The task is to find which of 12 crystals that contain zirconium has a formation energy of -0.622 eV/atom, within 0.100 eV/atom. For this, the formation energy of one candidate after another is calculated with PBE, using GPAW.

Before the search is started, the known values of mean nearest-neighbour distance for the candidates are listed, taken from earlier calculations.

| candidate | mean nearest-neighbour distance (Å) |
|---|---|
| ZrSnPb2O6 (P4mm) | 2.157 |
| Ba2ZrTiO6 (P4mm) | 2.157 |
| ZrNb3Si4 (Pmm2) | 2.627 |
| BaZr2PbO6 (Pmm2) | 2.193 |
| ZrSi3Ge4 (Cm) | 2.476 |
| ZrMoSi (Fmmm) | 2.637 |
| Ba2ZrTaO6 (Fm-3m) | 2.234 |
| ZrGeO4 (P-4m2) | 1.957 |
| CaZrSi2Ge2 (Imm2) | 2.597 |
| ZrHf3O8 (P-42m) | 2.076 |
| ZrMoS8 (P422) | 2.253 |
| ZrCu2Hg (Heusler) | 2.777 |

Earlier results for crystals that contain zirconium show that those with a larger mean nearest-neighbour distance mostly have a higher formation energy. This is used to guide the choice of the next candidate.

A value of -3.069 eV/atom is obtained for Ba2ZrTaO6, the first candidate. The value is too low. The next candidate is therefore ZrCu2Hg, whose mean nearest-neighbour distance of 2.777 Å is larger, and -0.151 eV/atom is found for it. A linear estimate from the last two results gives a mean nearest-neighbour distance of about 2.689 Å for the target. Among those left, ZrMoSi is nearest with 2.637 Å. It gives -0.521 eV/atom. If a straight line is drawn through the last two results, the target is expected at a mean nearest-neighbour distance of about 2.599 Å. The closest candidate left is CaZrSi2Ge2 (2.597 Å), for which -0.276 eV/atom is obtained. With CaZrSi2Ge2, the search has moved away from the target, contrary to the rule of thumb. Mean nearest-neighbour distance is thus only a rough guide, and further candidates are tried. A smaller mean nearest-neighbour distance should bring the value down, so ZrSi3Ge4 is chosen, with 2.476 Å. Its result is -0.031 eV/atom. The rule of thumb does not hold for ZrSi3Ge4: its result has moved away from the target. Other factors besides mean nearest-neighbour distance must play a part, and the search is continued. A smaller mean nearest-neighbour distance should bring the value down, so ZrMoS8 is chosen, with 2.253 Å. Its result is -0.559 eV/atom. Since the result is close enough to the target, -0.622 eV/atom, this crystal is taken as the answer.